**Matching a set maximum zone-centre phonon frequency without LO shift: survey of crystals of space group I-4**

Which of 11 crystals of space group I-4 has a maximum zone-centre phonon frequency without LO shift of 536 cm⁻¹, within 20 cm⁻¹? Candidates are calculated one by one, using r2SCAN in the unnamed code. Previous calculations provide the mean nearest-neighbour distance for each candidate, as follows.

| candidate | mean nearest-neighbour distance (Å) |
|---|---|
| Li2GaInS4 | 2.3461 |
| YV2InO8 | 1.8195 |
| LiSiBO4 | 1.5705 |
| Al4GaSb5 | 2.6671 |
| Al4GaN5 | 1.8960 |
| CdAgAuSiS4 | 2.2913 |
| AlGaCu2Se4 | 2.4117 |
| Al4GaP5 | 2.3696 |
| Tl2CuAgTe4 | 2.6848 |
| Al4GaAs5 | 2.4570 |
| Zn2GaPN4 | 1.7862 |

The selection draws on earlier results for crystals of space group I-4, in which a larger mean nearest-neighbour distance has mostly been accompanied by a lower maximum zone-centre phonon frequency without LO shift. Al4GaAs5 was calculated first and gives 358 cm⁻¹. This is below the target, so a crystal with a smaller mean nearest-neighbour distance was chosen next: CdAgAuSiS4, whose mean nearest-neighbour distance is 2.2913 Å. It gives 494 cm⁻¹. The value falls short of the target. We therefore moved to Al4GaN5, whose mean nearest-neighbour distance is smaller at 1.8960 Å, and obtained 736 cm⁻¹. Search closed after three runs. On the results to date and the rule used to guide the search, the required crystal should have a mean nearest-neighbour distance between 1.8960 Å and 2.2913 Å. None of the candidates not yet tried falls within that range. The nearest result was that of CdAgAuSiS4, at 494 cm⁻¹.